# Search over shear strain between [010] and [001] for the mean nearest-neighbour distance of ZrO2 (P2_1/c)

At which shear strain between [010] and [001] does the mean nearest-neighbour distance of ZrO2 (P2_1/c) reach 2.0793 Å, within 0.0006 Å? Calculations with vdW-DF3-opt1 in Quantum ESPRESSO 7.5 answer this. The data set covers 0, +2.25, +4.5 and +6.75 % and no other settings.

The first run, at 0 %, gives 2.0919 Å. The first result, from an end setting, was too high. Settings on one side are all that is left. We try +4.5 % next. The result is 2.0859 Å. The direction is right, but the step was too small. A run at +6.75 % gives 2.0792 Å. This is close enough to 2.0793 Å. The search is complete. For exactly 2.0793 Å, interpolation between the runs gives about +6.72 %.